We have 14 crystals that contain magnesium and want one whose volume per atom is 11.0 Å³, give or take 0.6 Å³. We calculate the volume per atom for one candidate after another with PBE in CP2K 2026.2.

Here is the mean atomic mass for all the candidates, known before we begin:

| candidate | structure | mean atomic mass (u) |
|---|---|---|
| Sr2MgWO6 | Fm-3m | 48 |
| MgSi2SnO7 | C2 | 28 |
| MgCu2Te2 | P-4m2 | 81 |
| Mg2HfGeO6 | R3 | 40 |
| Mg4ZrHfO8 | C2/m | 35 |
| MgCd2S3 | I-4m2 | 58 |
| Sr2MgMoO6 | I4/m | 39 |
| MgO | Pm-3n | 20 |
| MgZnSe2 | R-3m | 62 |
| MgAlCuAs2 | Pmmm | 53 |
| Y2Mg | R32 | 67 |
| Na2MgC2O6 | R-3 | 17 |
| Mg2As2O7 | C2/m | 28 |
| Mg2PbSe2S | P-3m1 | 74 |

Here the mean atomic mass helps us. For crystals that contain magnesium, earlier results show that a higher mean atomic mass mostly means a larger volume per atom, so we pick candidates accordingly.

We try Mg2As2O7 first and find 12.5 Å³. Too high. We move to a lower mean atomic mass and take MgO, whose mean atomic mass is 20 u. It gives 15.2 Å³. The rule of thumb fails for MgO, whose result moves away from the target. We note that mean atomic mass isn't all that counts and keep going. Since we're above the target, we try Na2MgC2O6, with its lower mean atomic mass of 17 u. It gives 11.0 Å³. That matches what we want, so this crystal is our answer.